At which strain along [110] under uniaxial stress does the band gap of GaIn3P4 (P-43m) reach 2.17 eV, to within 0.01 eV? Calculations with PBE0@PBE in GPAW 26.7.0 answer the question. Before these calculations, the crystal structures were relaxed with PBEsol. The available runs cover -3.6, -2.4, -1.2 and 0 % and nothing in between.

We start at 0 % and obtain 2.31 eV. An extreme setting was tried first, and the result was too high. The settings on the far side of it do not exist, so the search turns to −1.2 %. This run gives 2.28 eV.

That step went the right way but not far enough, so the next run goes further, to −2.4 %. It gives 2.23 eV. The last two results, joined by a straight line, suggest about −3.8 %. At −3.6 %, the nearest setting on offer, the value is 2.17 eV. With the target reached within the tolerance, no further runs are needed. In total the search took four runs.